Using PBEsol in VASP, we look for the strain along [001] under uniaxial stress that brings the minimum optical phonon frequency of Si2N2O (Cmc2_1) to 168.5 cm⁻¹, within 1.0 cm⁻¹. What we have to work with is a fixed set of settings, namely -1, 0, +1 and +2 %.

Our opening run at 0 % yields 175.5 cm⁻¹. Too high, but one run alone doesn't show the direction, so we try +1 % next and get 168.4 cm⁻¹.

That is within the tolerance of the target, so the search stops here. Exactly 168.5 cm⁻¹ would come at about +0.99 %, interpolating between the runs.